We look for a crystal among 12 oxygen vacancies with a defect formation energy of 2.935 eV. A deviation of up to 0.100 eV is accepted. Each candidate is calculated separately with Quantum ESPRESSO 7.5 at the PBE level. Earlier calculations give the maximum shift of a host atom of each candidate. The table below lists them.

| candidate | crystal structure | defect | max. shift of a host atom (Å) |
|---|---|---|---|
| Mg2ZnCdO4 | P4/mmm | O vacancy (next to 2 Cd and 4 Mg), cell of 31 atoms | 0.678 |
| Ba3ZrSnO7 | I4mm | O vacancy (next to 1 Sn and 1 Zr), cell of 23 atoms | 0.184 |
| Ti2O3 | R-3c | O vacancy, cell of 39 atoms | 0.076 |
| AlGaO3 | C2/m | O vacancy (4-fold site), cell of 29 atoms | 0.764 |
| Al2GaInO6 | R3 | O vacancy (4-fold site), cell of 39 atoms | 0.529 |
| MgZnCdO3 | P-3m1 | O vacancy (next to 6 Mg), cell of 47 atoms | 0.101 |
| ScInAu2O4 | P-3m1 | O vacancy (next to 1 Au and 3 Sc), cell of 31 atoms | 0.919 |
| HfWO4 | P4/mmm | O vacancy, cell of 23 atoms | 0.553 |
| ZrHfGe2O8 | I-4 | O vacancy (site 2 of 2), cell of 23 atoms | 0.320 |
| MgHfTa2O8 | C2 | O vacancy (site 2 of 4), cell of 23 atoms | 0.101 |
| BaTiO3 | Amm2 | O vacancy (next to 1 Ti), cell of 29 atoms | 0.335 |
| ZnBeO2 | P3m1 | O vacancy (next to 1 Be), cell of 35 atoms | 0.314 |

We pick candidates using earlier results for oxygen vacancies. In that group, a larger maximum shift of a host atom mostly means a lower defect formation energy.

The first candidate is the O vacancy in ZrHfGe2O8. Its defect formation energy comes out as 3.807 eV.

Too high. We move to a larger maximum shift of a host atom and try the O vacancy in HfWO4 (0.553 Å). The result is 2.992 eV.

This crystal meets the target of 2.935 eV within the tolerance. We stop here, after two runs.